The task is to find a crystal with a volume per atom of 27.5 Å³, within 0.6 Å³. There are 11 crystals that contain aluminium to choose from. We calculate them one by one with SevenNet-l3i5 in SevenNet 0.13.0.

Each candidate's mean atomic mass is known in advance. It is listed below.

```
candidate	mean atomic mass (u)
Al2GaInO6 (Cm)	33.45
AlGa4InN6 (P3m1)	42.06
NbAlO4 (P2_1/c)	30.65
LaYAl2O6 (Pm)	37.78
LiAlO2 (P6_3/mmc)	16.48
AlAgSe2 (I-42d)	73.20
AlGa2InP4 (C2)	50.64
Al3InAs3P (Amm2)	56.44
LaAl2BiO6 (Fm-3m)	49.78
Al3GaSb2As2 (Pmm2)	68.00
La2AlGaO6 (P4/mmm)	47.05
```

We choose the next candidate with a rule from earlier results. For crystals that contain aluminium, the volume per atom is mostly larger when the mean atomic mass is higher.

First we calculate Al3InAs3P. Its volume per atom is 24.3 Å³. This lies below the target. So we move to a higher mean atomic mass. Al3GaSb2As2 has 68.00 u and gives 27.1 Å³. The result is close enough to 27.5 Å³, and the search stops here.